Using PET-OMat-S in UPET, we calculate the bulk modulus of 11 crystals that contain arsenic one by one until one reaches 112.0 GPa within 3.0 GPa.

The mean nearest-neighbour distance of each candidate is known from earlier calculations:

```
candidate          mean nearest-neighbour distance (Å)
K4Na2Al2As3P (Cm)                                2.851
AlGaSbAs (Pm)                                    2.541
InTlAsP (Pmm2)                                   2.637
Al2Ga3BiAs4 (R3m)                                2.511
CaLiAlAs2 (Pmmm)                                 2.675
Al3Ga2InAsP5 (Cm)                                2.407
Ca3Ag3AsP2 (P-6)                                 2.793
AlGaSbAs (Cm)                                    2.541
CuAsTe2 (P-4m2)                                  2.670
VZn2AsO7 (C2/m)                                  1.803
TiAs (NiAs type)                                 2.610
```

For crystals that contain arsenic, earlier results link a larger mean nearest-neighbour distance mostly to a lower bulk modulus. The next candidate is chosen accordingly. CaLiAlAs2 comes first and gives 35.3 GPa. The value falls short, so we choose a smaller mean nearest-neighbour distance. VZn2AsO7, with 1.803 Å, gives 110.3 GPa. With the target, 112.0 GPa, met, this is the crystal sought. The search ends after two runs.